This section describes a search among 13 crystals that contain germanium for a band gap of 5.7 eV, with a tolerance of 0.2 eV. Calculations are performed with HSE06 in VASP 6.6.1, one candidate at a time. These calculations were performed on structures that had already been relaxed at the PBE level.

The candidates are listed below together with their mean atomic mass, which is known beforehand.

| candidate | structure | mean atomic mass (u) |
|---|---|---|
| Ge2PbSe3 | P-3m1 | 98.23 |
| MgGeSn2O6 | R3 | 43.03 |
| Ge2Sn2TeSe3 | Cm | 93.40 |
| CaGe2 | CdI2 type | 61.78 |
| SiGe4SnN8 | C2/m | 39.24 |
| SiGeO4 | P321 | 27.45 |
| TiGeSe4 | Cmmm | 72.73 |
| ScAuGe | half-Heusler | 104.85 |
| GeSn3O8 | Cmmm | 46.40 |
| Si3GeO8 | C2 | 23.74 |
| MgGeAs2 | I-42d | 61.69 |
| GePbBi2 | P3m1 | 174.45 |
| Ge2BiSbTe5 | Cm | 123.78 |

Among crystals that contain germanium, earlier results show that the band gap is mostly smaller where the mean atomic mass is higher. The candidates are chosen with this in mind.

1. For GePbBi2, the first candidate, the calculated band gap is 0.0 eV.
2. A lower mean atomic mass is sought in the next candidate because the last result lies below the target. This leads to MgGeAs2, with 61.69 u, which gives 1.3 eV.
3. This result is below the target, so a crystal with a lower mean atomic mass is taken next: Si3GeO8, whose mean atomic mass is 23.74 u. It gives 6.6 eV.
4. Drawing a straight line through the last two points, the target should sit near a mean atomic mass of 30.18 u. SiGeO4 is nearest among those left, with 27.45 u, and comes out at 5.6 eV.

The search ends here, since this crystal reaches the target of 5.7 eV within the tolerance after four runs.